Question: which of the 12 crystals of space group Pm has a formation energy of -0.67 eV/atom, within 0.07 eV/atom? The formation energy is calculated with PBEsol in VASP, one candidate at a time. The table lists the volume per atom of each candidate as obtained in earlier calculations.

```
candidate       volume per atom (Å³)
Ga4Sb2AsP                      24.69
Al2GaIn2Sb3As2                 28.62
ZrHfSi2                        16.99
ZrHfSiGe                       17.51
Co2PdPtSi4                     12.98
LaLu2YB16                      10.03
K8SiSn3O12                     16.58
InAg3Au2Sn2                    20.01
TiTa2Nb3C6                     10.82
AlGa3O6                        10.04
Ga6In6Sb2AsP9                  24.15
MgCdCo2O4                      12.46
```

Trend for crystals of space group Pm from earlier results: larger volume per atom, mostly higher formation energy. The candidates are chosen accordingly.

1. Starting with Ga6In6Sb2AsP9, the formation energy comes out as -0.22 eV/atom.
2. Too high, so a crystal with a smaller volume per atom is next: InAg3Au2Sn2, with volume per atom 20.01 Å³. It gives -0.09 eV/atom.
3. With InAg3Au2Sn2, the result moved away from the target. The rule of thumb fails here, so volume per atom is not the only factor. The search continues. Since the last result is too high, the next candidate has a smaller volume per atom: Co2PdPtSi4, at 12.98 Å³, giving -0.69 eV/atom.

This crystal is the one sought, and the search ends.